Finding the biaxial strain in the (10-10) plane that gives Ga2O3 (R-3c) its desired mean nearest-neighbour distance

The aim here is to find the biaxial strain in the (10-10) plane at which Ga2O3 (R-3c) attains a mean nearest-neighbour distance of 1.9213 Å, to within 0.0020 Å. The answer comes from calculations with SevenNet-0, run in SevenNet 0.13.0. Within this study, a crystal can be computed at -3.6, -2.4, -1.2 and 0 % only.

At 0 %, the starting point, the calculation returns 1.9510 Å. It is well established that stretching a crystal usually moves its atoms apart. As the current result was too high, the setting -2.4 % was the sensible next choice, and it returned 1.9208 Å. This satisfies the requirement. The setting -2.4 % gives 1.9208 Å, close enough to 1.9213 Å, after two runs. For exactly 1.9213 Å, interpolation between the runs gives a setting of about -2.36 %.